At what pressure does Ti (hcp) reach a basal-plane product of resistivity and mean free path of 12.452 ×10⁻¹⁶ Ω m², to within 0.002 ×10⁻¹⁶ Ω m²? To find out, we run optB88-vdW calculations in VASP at several settings. The set of settings that can be run is fixed to 0, 1.5, 3 and 4.5 GPa.

The first run, at 0 GPa, gives 12.523 ×10⁻¹⁶ Ω m². With the first run at the end of the range already too high, every remaining candidate lies on one side. The workflow picks 1.5 GPa and obtains 12.458 ×10⁻¹⁶ Ω m². The direction is right and the step was too short. Going on to 3 GPa, we get 12.453 ×10⁻¹⁶ Ω m². The result falls within the tolerance, which completes the search.